### Selecting one of the crystals of space group Cm by its Young's modulus

To find which of 13 crystals of space group Cm has a Young's modulus of 177.5 GPa within 6.0 GPa, I calculated the candidates one by one with PET-OMat-S in UPET 0.3.1. The mean nearest-neighbour distance of each candidate is known from earlier calculations and is listed below.

```
candidate       mean nearest-neighbour distance (Å)
Ta3SbN4O4                                     1.954
Ba3SrPb4                                      3.413
Al2GaCd3As3Se3                                2.518
Si3Sn2C3                                      1.918
Si3Ge5Pb2                                     2.495
CoPt3Si4                                      2.356
Si4Ge5Pb                                      2.446
Al8SbP7                                       2.395
AlGaIn3As4P                                   2.519
CoNi2PdSi8                                    2.340
MnCoPt2B2                                     2.088
TaBiSe4                                       2.637
Ag4TeSe3S2                                    2.661
```

In earlier results for crystals of space group Cm, the ones whose mean nearest-neighbour distance is larger mostly have a Young's modulus that is lower. This trend, which I apply only within crystals of space group Cm, guided the choice.

The Young's modulus of Si3Ge5Pb2, the first candidate, is 75.7 GPa.

Because this is too low, I picked Si3Sn2C3 next, with a smaller mean nearest-neighbour distance (1.918 Å). The calculation yields 174.1 GPa.

The search therefore ends here, with this crystal as the one sought.